## Determination of the strain along [111] under uniaxial stress at which Ba2ZrPbO6 (Fm-3m) reaches a specified band gap

The aim is to determine the strain along [111] under uniaxial stress for which Ba2ZrPbO6 (Fm-3m) attains a band gap of 3.821 eV, within a tolerance of 0.005 eV. The calculations are carried out in VASP with HSE06. All structures used here were previously relaxed with r2SCAN. Calculations are available only at the following settings: -1, -0.5, 0, +0.5 and +1 %.

The search begins at −0.5 %, where the result is 3.868 eV. The value is too high, and one run alone does not indicate how the setting should change. A second calculation at +0.5 % yields 3.819 eV. This value meets the target of 3.821 eV within the tolerance, which concludes the search.